For ZnCd4S5 (Cm), the share of S replaced by Se is sought at which the density comes to 5.64 g/cm³, within 0.04 g/cm³. Each run is a calculation with PBEsol in GPAW. The set of settings at which calculations were possible is limited to 0, 20, 60, 80 and 100 %.

A first run is made at 0 %, giving 4.79 g/cm³. A value that is too low at an extreme setting leaves only one direction open. Accordingly, 20 % was examined next, and it gave 4.99 g/cm³.

Drawing a straight line through the two most recent results suggests about 85 %. The run is therefore made at 80 %, the nearest available setting, and yields 5.51 g/cm³. The last two results, joined by a straight line, indicate a setting of about 95 %. The next run uses the closest available value, 100 %, and gives 5.64 g/cm³. This value meets the target of 5.64 g/cm³ within the tolerance, so no further runs are required.